Among 12 crystals that contain hydrogen, a crystal with a density of 4.312 g/cm³, within 0.200 g/cm³, is sought. Candidates are calculated one after the other with SevenNet-l3i5 in SevenNet 0.13.0. Known values of the mean atomic mass are available for every candidate, as listed here.

```
candidate   structure  mean atomic mass (u)
LiH         rock salt                   4.0
KInBP2HO9         P-1                  24.8
CaGeH2O4        I-42d                  22.3
HfH2           I4/mmm                  60.2
LiAg3Pd2H4       Amm2                  54.7
Zr4H7O          P-43m                  32.3
SrMgH4         Cmc2_1                  19.3
Ba2CoH6O6      P2_1/c                  29.0
Zr2Hf2H7O          Pm                  46.9
YH2F           P6/mmm                  27.5
Na3HF2           C2/m                  18.0
TaHO3             R-3                  46.0
```

For crystals that contain hydrogen, it is known from earlier results that a higher mean atomic mass mostly goes with a higher density. Candidates are chosen with this in mind.

1. A first calculation was made for LiAg3Pd2H4, giving 8.042 g/cm³.
2. The last result lies above the target, which points to a crystal with a lower mean atomic mass. Zr4H7O, at 32.3 u, produces 5.445 g/cm³.
3. The linear estimate based on the last two results is a mean atomic mass of about 22.5 u. Since CaGeH2O4, with 22.3 u, comes nearest among the remaining candidates, it was chosen, and 3.519 g/cm³ was found.
4. According to a straight line through the last two results, a mean atomic mass of about 26.4 u is needed. The nearest remaining candidate, YH2F (27.5 u), gave 3.235 g/cm³.
5. The result for YH2F moved away from the target, against the rule of thumb, so the mean atomic mass is evidently not all that counts. The search was continued. Since the result was too low, Ba2CoH6O6 was chosen next for its higher mean atomic mass of 29.0 u. A value of 4.343 g/cm³ was obtained.

This crystal is therefore taken to be the one sought, and the search is concluded after five runs.